Using HSE06@PBE in GPAW 26.7.0, we calculate the electron affinity of 14 films with (010) faces one by one until one reaches 1.37 eV, within 0.10 eV. Before these calculations, the structures had been relaxed with another method, PBE.

Earlier calculations give the band gap for every candidate, as listed below.

| candidate | crystal structure | film | band gap (eV) |
|---|---|---|---|
| ZnSiN2(010) | Pna2_1 | 9.5 Å | 3.817 |
| Al2GaInP4(010) | Cm | 4.0 Å | 2.804 |
| Zn3Be3Se2S4(010) | Cm | 11.2 Å | 3.864 |
| ZrO2(010) | P2_1/c | 13.1 Å | 3.496 |
| ZnAs(010) | Pbca | 3.7 Å | 1.700 |
| Al2InAsP2(010) | – | 12 Å, As at the surface | 1.672 |
| AlGaInP3(010) | Imm2 | 4.0 Å | 2.463 |
| AlIn3P4(010) | Cm | 8.3 Å | 2.112 |
| ZnCd3Te2Se2(010) | Cm | 8.9 Å | 2.091 |
| AlGa4As5(010) | Cm | 8.2 Å | 1.677 |
| CaF2(010) | Pnma | 5.5 Å | 8.886 |
| HfO2(010) | P2_1/c | 5.2 Å | 3.460 |
| NaAlO2(010) | Pna2_1 | 3.5 Å | 4.191 |
| Ga3As2P(010) | Imm2 | 18.0 Å | 1.584 |

Within films with (010) faces, the electron affinity has mostly been smaller where the band gap is larger, according to earlier results. This rule, limited to films with (010) faces, steers the choice of candidates.

The search starts with Ga3As2P(010), which gives 3.76 eV. That is too high, so the next candidate has a larger band gap: NaAlO2(010), with 4.191 eV. It gives 2.47 eV. Since the result lies above the target, we turn to a crystal with a larger band gap. This is CaF2(010), at 8.886 eV, and it gives 1.45 eV. The search ends with this crystal, after three runs.